Among 11 crystals of space group P2_1/m, we seek one whose band gap equals 0.83 eV within 0.10 eV, evaluating the candidates one after another with PBE+D3(BJ) in the unnamed code.

The table below gives the formation energy of each candidate, taken from earlier calculations.

| candidate | formation energy (eV/atom) |
|---|---|
| MoTe2 | −0.2445 |
| MgSnO2 | −1.8512 |
| CdBiClO2 | −1.2633 |
| GeSnSe2S2 | −0.3215 |
| ZnSnO2 | −1.2185 |
| Sn2TeS3 | −0.3933 |
| MoSnTe4 | −0.0762 |
| ZrSe3 | −1.0862 |
| CdBiBrO2 | −1.2156 |
| Sn2SeS3 | −0.4944 |
| BiSbTe2Se | −0.2189 |

Since earlier results for crystals of space group P2_1/m show a higher formation energy mostly accompanying a smaller band gap, the search among them relied on this tendency.

Starting with CdBiClO2, the calculated band gap is 2.99 eV. The value exceeds the target, so the next candidate has a higher formation energy. This is BiSbTe2Se, with −0.2189 eV/atom, and it gives 0.15 eV. A linear estimate from the last two results places the target near a formation energy of −0.4690 eV/atom, so we take Sn2SeS3, the closest remaining candidate at −0.4944 eV/atom, which yields 0.83 eV. The search thus ends with this crystal as the one that was sought.